The biaxial strain in the (110) plane is sought at which the minimum direct gap of MgIn4HgS8 (F-43m) reaches 0.49 eV, within 0.04 eV. This is answered by calculations with PBEsol in CP2K 2026.2. The crystal structures were relaxed beforehand with r2SCAN. This is a different method. Available settings: 0, +1.5, +3 and +4.5 %. No other settings can be run.

The first run is made at +3 %. It gives 0.56 eV. The value is too high. Which way to go cannot be told from one run. A second run at +1.5 % gives 0.74 eV. The wrong way was taken. The search turns back, to +4.5 %. There, 0.37 eV is found. No setting meets the tolerance. The target of 0.49 eV lies between the results of +3 % and +4.5 %, which are neighbours among the available settings. Neither result is close enough. The nearest is obtained with +3 %, at 0.56 eV. A straight line between the two results reaches the target at about +3.6 %.